The question here is which of 11 crystals that contain aluminium has a bulk modulus of 60 GPa, within 6 GPa. We calculate the bulk modulus one candidate at a time, with LDA in CP2K 2026.2. The table below lists the formation energy of each candidate, taken from earlier calculations.

```
candidate,structure,formation energy (eV/atom)
AlGa4As5,I-4,-0.363
Al2AsP,P-4m2,-0.562
Al2Cd2Se5,P-3m1,-0.647
Al2InAs2N,I-4m2,-0.448
Al4PN3,P-43m,-1.201
AlN,wurtzite,-1.785
Al4Sb3As,R3m,-0.243
Al2BiAs,P3m1,-0.177
Sc2AlInN4,P2/m,-1.503
Al4AsP3,Amm2,-0.597
Al2Ga2SbAs3,Cmm2,-0.325
```

The search draws on a trend seen in earlier results for crystals that contain aluminium: a higher formation energy mostly comes with a lower bulk modulus.

To begin, we calculate Al2InAs2N and obtain 87 GPa. Too high, so we pick a candidate with a higher formation energy. Al4Sb3As has −0.243 eV/atom and gives 60 GPa. This crystal meets the target within the tolerance. The search took two runs in total.